**Which of the films with (001) faces has the maximum atomic spin moment we want**

Which of these 14 films with (001) faces has a maximum atomic spin moment of 3.216 μB, give or take 0.200 μB? We go through them one by one, computing the maximum atomic spin moment with PBEsol in SIESTA. Before any of this, the structures had been relaxed with a different method, PBE. Earlier calculations provide the density of states near the Fermi level for all of the candidates, collected in this table:

```
candidate        crystal structure                     film  DOS within 0.2 eV of the Fermi level (states/eV per atom)
MnO(001)                         –  11 Å, Mn at the surface                                                       0.33
Ni3Pd2(001)                   C2/m                    5.5 Å                                                       1.57
Mn3Co2O5(001)                    –  11 Å, Co at the surface                                                       0.72
Fe(001)                        bcc                    8.5 Å                                                       1.03
AlCo2Ni2Pt(001)                  –  13 Å, Al at the surface                                                       1.16
CoSe2(001)                    Pa-3                    8.8 Å                                                       0.52
FeGe(001)                    P2_13                    7.0 Å                                                       0.80
Mn3Cu2O5(001)                    –  11 Å, Cu at the surface                                                       0.40
FeB(001)                      Pnma                    6.0 Å                                                       0.62
Ti3Al2Cu(001)                 P2/m                    6.8 Å                                                       1.36
Ni(001)                        fcc                    8.8 Å                                                       1.78
ZrTiCu2(001)                     –  12 Å, Zr at the surface                                                       0.95
Fe2Co(001)                       –  12 Å, Fe at the surface                                                       0.77
Co2Ni2AuPt(001)                  –  13 Å, Au at the surface                                                       1.31
```

Among earlier results for films with (001) faces, those with a higher density of states near the Fermi level mostly have a smaller maximum atomic spin moment, so that is what guides the choice here.

1. The first candidate is Co2Ni2AuPt(001), with a maximum atomic spin moment of 1.846 μB.
2. The value is too low. The next choice is therefore Fe(001), which has a lower density of states near the Fermi level of 1.03 states/eV per atom, and its result is 3.139 μB.

That settles it: this crystal is the one we were looking for.